# Search for the biaxial strain in the (0001) plane that yields a specified volume per atom in In4Sb2PN (R3m)

The question addressed here is which biaxial strain in the (0001) plane yields a volume per atom of 28.3 Å³ for In4Sb2PN (R3m), within 0.1 Å³. It is answered by MACE-MPA-0 calculations in MACE 0.3.16. Only the settings -3, -1.5, 0, +1.5 and +3 % could be sampled in the runs.

Starting at +1.5 %, the calculation yields 28.6 Å³. It is known that stretching a crystal usually gives it more volume. With the value so far too high, -1.5 % was therefore calculated next, giving 27.6 Å³. A linear estimate from the last two runs places the target at about +0.6 %. The calculation is therefore performed at 0 %, the closest available setting, and yields 28.1 Å³. Neither 0 % nor +1.5 % gives a result within the tolerance of the target, although these neighbouring settings bracket 28.3 Å³. The closest result is that of 0 %, 28.1 Å³. By linear interpolation, the target would be reached at about +0.6 %.